Target: a volume per atom of 27.12 Å³ for Zn2TeSe (P3m1), with a tolerance of 0.04 Å³. We vary the biaxial strain in the (11-20) plane and calculate each case with PET-OMat-S in UPET 0.3.1. The available runs are at -0.75, 0, +0.75 and +1.5 % only.

The first calculation is at 0 %, and it gives 26.60 Å³. So far the result is too low. The physics helps here: stretching a crystal usually gives it more volume. Following that, we run +0.75 % and obtain 26.86 Å³. The linear estimate from the last two runs is about +1.50 %. The nearest setting we can use is +1.5 %: 27.13 Å³. That is inside the tolerance. No further runs are needed.